Which thickness of a film with (001) faces gives WSi2 (I4/mmm) a mean nearest-neighbour distance of 2.54 Å? We accept results within 0.01 Å. The calculations use GPAW 26.7.0 with PBE. Only a fixed set of settings can be used. These are 3.9, 7.9, 11.8 and 15.7 Å.

We begin with 11.8 Å and obtain 2.58 Å.
We are above the target. To find the direction, we also run at 3.9 Å. This gives 2.54 Å.
The value matches 2.54 Å within the tolerance, and no further run is needed.